## A search over crystals that contain gold for a target mean nearest-neighbour distance

The goal is a mean nearest-neighbour distance of 2.0679 Å, within 0.0300 Å. The candidates are 11 crystals that contain gold. We compute them one by one using PBEsol in SIESTA 5.4.2. Before any run, we have the mean atomic mass of each candidate. It is listed below.

```json
[
  {"candidate": "Co3Au3O8", "structure": "R32", "mean atomic mass (u)": 63.98},
  {"candidate": "ZnAu3", "structure": "R-3m", "mean atomic mass (u)": 164.07},
  {"candidate": "HfInAu", "structure": "half-Heusler", "mean atomic mass (u)": 163.43},
  {"candidate": "Sr2Au2SiGe", "structure": "Pmm2", "mean atomic mass (u)": 111.65},
  {"candidate": "Ga2AgAuS4", "structure": "I-4", "mean atomic mass (u)": 71.57},
  {"candidate": "ZrAu4S4", "structure": "I-42m", "mean atomic mass (u)": 111.93},
  {"candidate": "SrCuAuGe2", "structure": "I-4m2", "mean atomic mass (u)": 98.68},
  {"candidate": "RbAuO2", "structure": "Cmcm", "mean atomic mass (u)": 78.61},
  {"candidate": "AgAu3Sn4", "structure": "R3", "mean atomic mass (u)": 146.70},
  {"candidate": "LaTaCoAu", "structure": "Amm2", "mean atomic mass (u)": 143.94},
  {"candidate": "AuSn", "structure": "NiAs type", "mean atomic mass (u)": 157.84}
]
```

Among crystals that contain gold, earlier results link the two properties. A higher mean atomic mass mostly comes with a larger mean nearest-neighbour distance. That guides the next choice. First up is HfInAu, which gives 2.7645 Å. Above target. We go to Ga2AgAuS4, with its lower mean atomic mass of 71.57 u, and get 2.3571 Å. The result is too high, so the next mean atomic mass should be lower. Co3Au3O8 has 63.98 u. It gives 1.8862 Å. Look at the window first. By our rule and the results, the mean atomic mass we want sits between 63.98 u and 71.57 u. Now look at what is left to try. Nothing untried lands between those two values. The nearest result came from Co3Au3O8, with 1.8862 Å.